This search goes through 13 crystals that contain nitrogen until one reaches a band gap of 0.94 eV within 0.10 eV. Calculations use PBE in CP2K, one candidate at a time. The geometries used here were relaxed with PBEsol in a separate step.

The table below lists the known mean atomic mass for every candidate.

```
candidate          mean atomic mass (u)
Ga5InN6 (P31m)                     45.6
Hf2W2CN3 (P-6m2)                   97.3
Ga2In3AsN4 (Imm2)                  61.5
Zr2HfN3 (Cmmm)                     67.2
Zr2TaNbC2N2 (Pm)                   63.5
Si5GeN8 (I-4)                      23.2
TaW3C2N2 (Pmm2)                    98.1
YInN2 (C2/m)                       57.9
YNbSN2 (P-6m2)                     48.4
Nb3Al3N8 (Pm)                      33.7
Zr3Si3N8 (R3)                      33.6
Ga2Ni2N (P4/mmm)                   54.2
Ca2TiGeN4 (I-4)                    32.1
```

Previous results for crystals that contain nitrogen show mean atomic mass and band gap moving in opposite directions in most cases, with a higher mean atomic mass usually paired with a smaller band gap. This guides the selection.

First, Zr3Si3N8 is calculated, giving a band gap of 2.48 eV.

That is too high, so a crystal with a higher mean atomic mass comes next: Ga2In3AsN4, with a mean atomic mass of 61.5 u. It gives 0.00 eV.

Joining the last two results by a straight line gives a mean atomic mass of about 50.9 u. YNbSN2, with 48.4 u, is nearest among those left and yields 0.19 eV.

The value falls short. Nb3Al3N8, with a lower mean atomic mass of 33.7 u, is tried next and gives 0.96 eV.

It is the crystal that was looked for, found after four runs.